Here the target is a longitudinal speed of sound of 4.7 km/s, within 0.1 km/s. There are 12 crystals that contain cobalt to choose from. We work through them one at a time with PET-OMat-S in UPET 0.3.1. The known values of mean atomic mass for the candidates are as follows.

\begin{tabular}{lrr}
\hline
candidate & structure & mean atomic mass (u) \\
\hline
CoNi3RuSi10 & Imm2 & 41.13 \\
CoNiCu2 & P3m1 & 61.18 \\
AlCo4Si3Ge4 & I-42m & 53.12 \\
Co2Ni5Pt & I4/mmm & 75.80 \\
SrCo2 & cubic Laves & 68.50 \\
Co2WMoO8 & P2 & 43.80 \\
CoNi2Ge6 & I4/mmm & 68.01 \\
Al2CoCu & R3m & 44.11 \\
MnAl5Co2AuPt & Pm & 69.98 \\
Zr2TaCo2Si3 & Cmc2\_1 & 70.69 \\
CoNi4Cu5 & P-6m2 & 61.14 \\
MnFe2Co & R3m & 56.39 \\
\hline
\end{tabular}

Earlier results for crystals that contain cobalt show a pattern. Those with a higher mean atomic mass mostly have a lower longitudinal speed of sound. This guides our choice.

1. Our first choice is MnFe2Co. The calculation gives 5.4 km/s.
2. A higher mean atomic mass should bring the value down. So we try CoNi2Ge6, at 68.01 u. The result is 4.7 km/s.

That is the crystal we wanted. It took two runs.